The task is to find the strain along [001] under uniaxial stress giving AlN (zinc blende) a transverse strain of 0.734 %, to within 0.070 %. Runs are done with PBE in Quantum ESPRESSO. The available settings are limited to -2, -1, +1 and +2 %.

At +1 %, the first run gives -0.341 %.

The value so far is too low. Since a crystal that is stretched in one direction usually shrinks across it, the next run used -1 %, which gave 0.350 %.

A linear estimate from the last two runs puts the target near -2.1 %. We run at -2 %, the closest available setting, and get 0.711 %.

The target, 0.734 %, is met within tolerance. Search complete.